Using PBE in Quantum ESPRESSO 7.5, candidates from 13 crystals that contain cadmium are calculated one after another until one has a minimum direct gap of 0.77 eV, within 0.07 eV. The geometries come from an earlier relaxation with PBEsol.

Each candidate's mean atomic mass is known beforehand, as listed below.

| candidate | structure | mean atomic mass (u) |
|---|---|---|
| Zn3CdTe4 | P-43m | 102.37 |
| ZnCd2Te2Se | P3m1 | 104.06 |
| Mg4ZnCdO6 | P-3m1 | 30.92 |
| ZnCd5S6 | R3 | 68.32 |
| ZnCd2Se3 | P3m1 | 87.85 |
| CdS | zinc blende | 72.23 |
| CdTe | P6_3mc | 120.00 |
| Cd5PbTeSe5 | Cm | 107.64 |
| CdS | rock salt | 72.23 |
| CdSO4 | Pmn2_1 | 34.74 |
| Cd3TeO6 | P2_1/c | 56.08 |
| CdSiO3 | R32 | 37.70 |
| CsKY2Cd2N4 | I-42m | 63.07 |

Among crystals that contain cadmium, a higher mean atomic mass has mostly gone with a smaller minimum direct gap in earlier results, and the choice follows this.

For Zn3CdTe4, the first candidate, the result is 1.09 eV.

Too high. Next comes Cd5PbTeSe5, with a higher mean atomic mass of 107.64 u, giving 1.26 eV.

Against the rule of thumb, Cd5PbTeSe5 moved the result away from the target, so mean atomic mass alone does not decide. The search continues. As the value is too high, the next candidate should have a higher mean atomic mass. For CdTe, with 120.00 u, the calculation gives 0.75 eV.

The match to 0.77 eV identifies this crystal as the one sought. Three runs were made in all.